**Which of the crystals of space group P1 comes closest to the wanted band gap**

The goal is a band gap of 3.138 eV, within 0.100 eV, among 9 crystals of space group P1. The candidates are calculated one by one with r2SCAN in the unnamed code. Structure relaxation was done separately with PBEsol before the calculations shown here.

The following table lists the mean atomic mass of all candidates, which is already available.

```
candidate      mean atomic mass (u)
Si6Ge3Sn2C                    52.99
Mg2In3Cd3                     91.29
Ni4Bi3AsP4                    88.38
Al2Ga3InAs4P2                 61.63
In4B2As5P                     73.87
LuScSiGeO7                    39.33
Zn10TeSe3S6                   60.53
ZrHf2Si3N8                    46.04
Si8GeSn3                      54.45
```

Among crystals of space group P1, a higher mean atomic mass has mostly gone together with a smaller band gap in earlier results. We use this to choose the next candidate. The first candidate is LuScSiGeO7, and its band gap comes out as 5.224 eV. That is too high, so a crystal with a higher mean atomic mass is next: Zn10TeSe3S6, whose mean atomic mass is 60.53 u. It gives 2.277 eV. A linear estimate based on the last two results points to a mean atomic mass of about 54.34 u. Among the candidates still open, Si8GeSn3 (54.45 u) is nearest, giving 0.508 eV. Contrary to the rule of thumb, Si8GeSn3 takes us further from the target, which shows that the mean atomic mass alone does not decide the outcome. We carry on from here. Because the result is too low, we choose ZrHf2Si3N8 next, whose mean atomic mass of 46.04 u is lower. Its value is 3.100 eV. This is the crystal we were looking for, so the search ends here, after four runs.